Our question is which of 10 crystals that contain antimony has a maximum zone-centre phonon frequency without LO shift equal to 196.95 cm⁻¹, within a tolerance of 20.00 cm⁻¹. We answer it by calculating one candidate at a time, with PET-OMat-S in UPET. The table below gives the mean atomic mass of each candidate, which is known in advance.

| candidate | mean atomic mass (u) |
|---|---|
| TaSbS8 (P422) | 55.92 |
| CuSbSe2 (P3m1) | 85.81 |
| AlIn2SbN2 (Pm) | 67.73 |
| GaB2Sb2As (Imm2) | 68.30 |
| Ba2VSbO6 (Fm-3m) | 54.34 |
| Al2GaInSb4 (Pm) | 90.69 |
| AlIn3Sb3As (R3m) | 101.46 |
| Co2SbAsSe2 (P2_1) | 78.75 |
| Ni2SbAs (Cm) | 78.52 |
| Ca3Ag3SbAs2 (P-62m) | 79.49 |

Earlier results for crystals that contain antimony show that those with a higher mean atomic mass mostly have a lower maximum zone-centre phonon frequency without LO shift. We use this trend to guide our choice.

For the first run we choose Ba2VSbO6, and obtain 735.42 cm⁻¹.

Because this is too high, the next run is for Al2GaInSb4, a crystal with a higher mean atomic mass (90.69 u). It yields 297.00 cm⁻¹.

The last two results define a straight line, which reaches the target at a mean atomic mass of approximately 98.99 u. The remaining candidate nearest to this is AlIn3Sb3As, with 101.46 u, and it gives 198.96 cm⁻¹.

This is the crystal we were looking for, and the search ends here after three runs.